Finding the pressure at which ZnAu2SiS4 (I-42m) reaches a target density

I looked for the pressure that brings the density of ZnAu2SiS4 (I-42m) to 6.521 g/cm³, within 0.020 g/cm³, using PET-OMAD-S in UPET 0.3.1 and trying one setting after another. Runs are possible only at 0, 2, 4 and 6 GPa, so that is the set of settings to choose from.

At 0 GPa, the first calculation came out at 6.378 g/cm³. The value so far was too low, and since pressure raises the density, the next setting had to lie on the side that corrects this. I chose 2 GPa, which gave 6.528 g/cm³. Since this lies within the tolerance, the search was complete after two runs.